Adjusting strain along [11-20] under uniaxial stress to reach a target volume per atom for GaInAsP (R3m)

Question: at which strain along [11-20] under uniaxial stress does the volume per atom of GaInAsP (R3m) reach 25.03 Å³, within 0.02 Å³? Answered with PBE calculations in VASP 6.6.1. Runs are limited to -1.5, -0.75, 0, +0.75 and +1.5 %.

The first run, at 0 %, gives 25.09 Å³. Current value: too high. It is known that stretching a crystal usually gives it more volume. This points to −1.5 % as the next setting, and it gives 24.90 Å³. The last two points put the target near −0.47 % on a straight line. Run at −0.75 %, the nearest available, gives 25.00 Å³. Neither −0.75 % nor 0 % gives a result within the tolerance, although the target of 25.03 Å³ lies between them and no setting lies between the two. The nearer result comes from −0.75 %: 25.00 Å³. Interpolating linearly gives roughly −0.50 % for the setting that would hit the target.

The runs described so far, in the order they were made:

```
strain (%)  volume per atom (Å³)
0                          25.09
−1.5                       24.90
−0.75                      25.00
```